Finding the strain along [11-20] under uniaxial stress at which Bi2Te3 (R-3m) reaches a target volume per atom

The task is to find the strain along [11-20] under uniaxial stress at which Bi2Te3 (R-3m) has a volume per atom of 34.58 Å³, to within 0.03 Å³. Calculations with r2SCAN+D3(BJ), performed in the unnamed code, provide the answer. Only the settings -3, -1.5, 0, +1.5 and +3 % can be used in the calculations.

At 0 %, the calculation yields 34.96 Å³. Because the current value is too high and stretching a crystal usually gives it more volume, the setting is moved accordingly. The run at −1.5 % gives 34.78 Å³.

From the last two runs, a linear estimate gives about −3.2 %. The next run is made at −3 %, the setting closest to it, with the result 34.59 Å³. With this value the target of 34.58 Å³ is met within the tolerance, and the search is finished.